Searching crystals with the Heusler structure for a target mean nearest-neighbour distance

The task is to find, among 15 crystals with the Heusler structure, a crystal whose mean nearest-neighbour distance is 2.547 Å within 0.010 Å. Each candidate is calculated in turn with PBEsol, using GPAW.

The mean atomic mass of each candidate is already known and is listed below.

```
candidate	mean atomic mass (u)
CoCu2Sn	76.18
GaFe2Ir	93.41
MnInNi2	71.79
MgGaNi2	52.85
Ni2AuBi	130.83
AlNiCu2	53.19
SrCaHg2	132.22
InCo2Ge	76.33
TiZn2Co	59.39
AlGaNi2	53.52
NbWMo2	117.16
Co2WSi	82.45
FeNi2Si	50.33
ScZn2Ru	69.20
V2AlRe	78.77
```

Among crystals with the Heusler structure, a higher mean atomic mass mostly goes with a larger mean nearest-neighbour distance, as earlier results show. The search uses this to pick candidates. First comes CoCu2Sn, whose mean nearest-neighbour distance is 2.584 Å. The result is too high. With a lower mean atomic mass of 71.79 u, MnInNi2 is next and gives 2.579 Å. The value exceeds the target. A crystal with a lower mean atomic mass is next, ScZn2Ru with 69.20 u, and it gives 2.681 Å. The rule of thumb fails for ScZn2Ru, whose result moved away from the target. The mean atomic mass is therefore not the only thing that counts. Since the result exceeds the target, the next candidate should have a lower mean atomic mass. This is MgGaNi2 (52.85 u), which gives 2.534 Å. A straight line through the last two results puts the target at a mean atomic mass of about 54.30 u. Of the remaining candidates, AlGaNi2 comes nearest, at 53.52 u, and gives 2.488 Å. The step to AlGaNi2 went the wrong way, contrary to the rule of thumb. The mean atomic mass is only part of the picture. To bring the value up, the next candidate has a higher mean atomic mass: TiZn2Co (59.39 u). It returns 2.552 Å. Its value matches the target of 2.547 Å within the tolerance, so this is the crystal we were looking for.